Using r2SCAN as run in VASP 6.6.1, calculations are performed for GeSn3O8 (Pmmm) at several values of the biaxial strain in the (010) plane until its in-plane stress lies within 0.5 GPa of -5.6 GPa. For this question, the available settings are -1, -0.5, +0.5 and +1 %. Runs at any setting in between cannot be made.

The first calculation, at -0.5 %, gives -2.8 GPa. So far the value is too high. Since more stretching needs more tensile stress, the next setting should lie on the side that corrects this, and -1 % was chosen. It gave -5.7 GPa. This is within the tolerance, and the search ends here after two runs. By interpolation between the calculated results, exactly -5.6 GPa would correspond to a setting of about -0.983 %.